Setting strain along [111] under uniaxial stress for a target uniaxial stress in Al3Rh (Cu3Au type)

This entry seeks the strain along [111] under uniaxial stress at which Al3Rh (Cu3Au type) has a uniaxial stress of 1.46 GPa. A deviation of 0.20 GPa is accepted. The runs use PBE in VASP. Each run must use one of the settings -2, -1, +1 and +2 %.

A first calculation at -1 % yields -1.54 GPa.
The result up to now is too low. The relevant fact is that more stretching needs more tensile stress. This points toward +2 %. At +2 % the value is 1.91 GPa.
The runs at -1 % and +2 % lie on either side of the target. A run at +1 %, in between, gives 1.10 GPa.
The settings +1 % and +2 % are neighbours among those available. The target of 1.46 GPa lies between their results. Neither result is within the tolerance. The closer of the two is +1 %, with 1.10 GPa. A straight line between the two results reaches the target at about +1.4 %.